### Reaching a target band gap for GeN2 (Pa-3) by adjusting the biaxial strain in the (001) plane

The target is a band gap of 2.264 eV for GeN2 (Pa-3). A deviation of up to 0.010 eV is acceptable. We change the biaxial strain in the (001) plane and calculate with LDA in FLEUR MaX-R8.1. The crystal structures were relaxed before these calculations. This was done with another method, r2SCAN. Only the following settings can be chosen for a run: 0, +0.5, +1 and +1.5 %.

Our starting point is 0 %. There the calculation gives 2.463 eV.
The first run sat at one end of the range of settings, and its result came out too high. That leaves settings on one side only. The next run, at +1 %, gives 2.270 eV.
This is within the tolerance. So the search stops here.